### Finding the strain along [0001] under uniaxial stress at which Al2AsP (P3m1) reaches a target band gap

Here the strain along [0001] under uniaxial stress is varied until the band gap of Al2AsP (P3m1) comes to 1.26 eV, allowing 0.01 eV either way. Each run is a PBE calculation in PySCF. All structures used here come from an earlier relaxation with LDA. The set of settings is fixed at 0, +1, +2 and +3 %, and runs outside that set are not possible.

Starting at 0 %, the calculation gives 1.29 eV. At an end of the range, the first value was too high. There is nothing further out to try, so the search steps inward to +2 %, where the value is 1.22 eV. From a straight line through the two most recent results, the target should be at about +0.9 %. The run at +1 %, as close as possible to that, gives 1.26 eV. This result is close enough to 1.26 eV, and the search ends after three runs.